This search aimed to find the pressure that brings the minimum direct gap of Sr2AlSbO6 (Fm-3m) to 3.990 eV, within 0.070 eV. All runs used HSE06@PBE in GPAW. Before these calculations, all structures had already been relaxed with PBE. Runs were only possible at 0, 5, 10, 15 and 20 GPa.

We started at 0 GPa, which gave 3.582 eV. After the first run at the end of the range gave too low a value, the only settings left were on one side of it. We ran 10 GPa next. The result was 4.304 eV. Drawing a straight line through the last two results put the target near 5.7 GPa. The closest setting we could use was 5 GPa. It gave 3.958 eV. This was close enough to 3.990 eV, which ended the search after three runs.